Search over biaxial strain in the (001) plane for a target maximum zone-centre phonon frequency without LO shift in RbNbO3 (Amm2)

This search aimed to find the biaxial strain in the (001) plane that brings the maximum zone-centre phonon frequency without LO shift of RbNbO3 (Amm2) to 634.02 cm⁻¹, within 4.00 cm⁻¹. All runs used PBEsol in VASP. Only the settings -4.5, -3, -1.5 and 0 % were available for the runs.

We started at -4.5 %, which gave 665.48 cm⁻¹.

After the first run at the end of the range gave too high a value, the only settings left were on one side of it. We ran -3 % next. The result was 633.92 cm⁻¹.

This was close enough to 634.02 cm⁻¹, which ended the search after two runs.